The question here is at which thickness of a film with (11-20) faces the density of states near the Fermi level of AlCo (R-3m) reaches 1.00 states/eV per atom, within 0.01 states/eV per atom. We answer it with PBE calculations in GPAW. We were able to run the calculations at 4.1, 5.4, 6.8 and 8.1 Å, and at no other settings.

We begin at 8.1 Å, which yields 0.86 states/eV per atom. Since the value from the first run is too low and that run already used the end of the range, every remaining candidate lies on one side. The next candidate, 6.8 Å, gives 0.97 states/eV per atom. The change was in the right direction but too small, so we go on to 5.4 Å and obtain 1.00 states/eV per atom. The result is close enough to the target of 1.00 states/eV per atom, and the search stops after three runs.